**The mean nearest-neighbour distance of BaSrSeO (P4/mmm) as a function of pressure, and where it hits the target**

At which pressure does the mean nearest-neighbour distance of BaSrSeO (P4/mmm) reach 2.8924 Å, within 0.0050 Å? We answer this with SevenNet-l3i5 calculations in SevenNet 0.13.0. The settings available for the runs are 0, 2, 4 and 6 GPa, and no others.

At 0 GPa, the first result is 2.9720 Å. The current value is too high. From physics, pressure usually brings the atoms closer together. That points us to 4 GPa, and the run gives 2.9075 Å.

The value moved toward the target without reaching it, so we continue to 6 GPa and get 2.8819 Å. We end the search without a match. The neighbouring settings 4 GPa and 6 GPa bracket the target of 2.8924 Å, yet both miss the tolerance. 6 GPa comes closest, giving 2.8819 Å, and a linear estimate puts the target at about 5.2 GPa.